Tuning the band gap of Mg4ZnSnO6 (P2/m) by pressure

At what pressure does Mg4ZnSnO6 (P2/m) have a band gap of 0.865 eV, within 0.009 eV? Calculations with PBEsol in FLEUR answer this. Calculations are available only at the following settings: 0, 2, 4 and 6 GPa.

The search begins at 0 GPa, with a result of 0.924 eV.

Too high a value at the very first setting, which lies at one end of the range, leaves settings on one side only. Of these, 4 GPa is tried next and gives 0.804 eV.

The last two runs, joined by a straight line, point to roughly 2.0 GPa. 2 GPa is the closest setting available and yields 0.862 eV.

That result meets the target of 0.865 eV within the tolerance, so no further runs are needed.